Finding the biaxial strain in the (001) plane that gives ZrSi2GeO8 (C2/m) a desired density

At which biaxial strain in the (001) plane does the density of ZrSi2GeO8 (C2/m) come to 5.09 g/cm³, within a tolerance of 0.01 g/cm³? To answer this, a series of r2SCAN calculations was run in GPAW 26.7.0. Calculations are available only at 0, +0.8, +1.6 and +2.4 %, so the answer can be given only in terms of these settings.

The search begins at 0 %, where the calculation yields 5.12 g/cm³. The value obtained so far is too high, and since stretching a crystal usually lowers its density, the next run was placed at +0.8 %, which gave 5.08 g/cm³. The result is thus within the tolerance, which concludes the search after two runs.